## Finding the right share of Se replaced by S for a chosen lattice parameter c in Pb2TeSe (P4/mmm)

We look for the share of Se replaced by S that gives Pb2TeSe (P4/mmm) a lattice parameter c of 6.332 Å, within 0.004 Å. Each run is an r2SCAN calculation in the unnamed code. Runs were possible at a fixed set of settings only. These were 0, 25, 50, 75 and 100 %.

At 25 %, the calculation gives 6.352 Å. That is too high. One run does not show which way to go, so we try 0 %. It gives 6.372 Å.

Fitting a straight line to the last two runs gives about 50 %. So the next run is at 50 %. It gives 6.333 Å. That meets the target of 6.332 Å, so the search is over.